# The formation energy of crystals that contain gallium and a search for a set value

Goal: a formation energy of -1.52 eV/atom, within 0.07 eV/atom, among 15 crystals that contain gallium. Candidates are calculated singly with r2SCAN in VASP. Before the search, the mean nearest-neighbour distance of each candidate is known from previous calculations, as listed below.

| candidate | structure | mean nearest-neighbour distance (Å) |
|---|---|---|
| Ce2GaSb4As | I4mm | 3.1289 |
| YSc2GaN4 | Cmmm | 2.2307 |
| AlGa3S6 | R3 | 2.3829 |
| GaSiP | R3m | 2.3250 |
| AlGa4In3Sb8 | Pm | 2.6940 |
| AlGa3TlSb5 | R3m | 2.6812 |
| Na2AlGaTe4 | Pc | 2.7397 |
| GaAuTe2 | I-42d | 2.6748 |
| GaInO3 | P6_3/mmc | 1.9922 |
| SrAl2Ga2 | P-3m1 | 2.7091 |
| Mg2Sc3GaO8 | R-3m | 2.0230 |
| AlGa2N3 | R3 | 1.9129 |
| GaIn4Sb5 | Imm2 | 2.7677 |
| AlGa2P3 | C2 | 2.3624 |
| Ga4Cl7 | R-3m | 2.4120 |

Among crystals that contain gallium, a larger mean nearest-neighbour distance mostly goes with a higher formation energy, as earlier results show. The search uses this to pick candidates. For the first candidate, Ce2GaSb4As, the result is -0.59 eV/atom. The result is too high. With a smaller mean nearest-neighbour distance of 2.7397 Å, Na2AlGaTe4 is next and gives -0.78 eV/atom. Too high, so we move to a smaller mean nearest-neighbour distance. For Ga4Cl7, with 2.4120 Å, the result is -1.06 eV/atom. The value exceeds the target. A crystal with a smaller mean nearest-neighbour distance is next, YSc2GaN4 with 2.2307 Å, and it gives -1.57 eV/atom. This is the crystal sought. It was found after four runs.